The volume per atom of Ni3PdSi2Ge2 (Pm) is to be brought to 13.63 Å³, within 0.02 Å³, by choice of the biaxial strain in the (001) plane. Runs at several settings are calculated with PBE in VASP 6.6.1. Runs can be performed at the following settings only: -2, -1, 0, +1 and +2 %.

The search is started at 0 %, where 13.74 Å³ results. It is known that stretching a crystal usually gives it more volume. With the current value too high, the search was therefore moved to -2 %, which gave 13.52 Å³. The linear estimate from the last two runs is about -1.0 %. At -1 %, the closest setting available, 13.63 Å³ is obtained. Since the tolerance is satisfied, the search stops at this point, after three runs.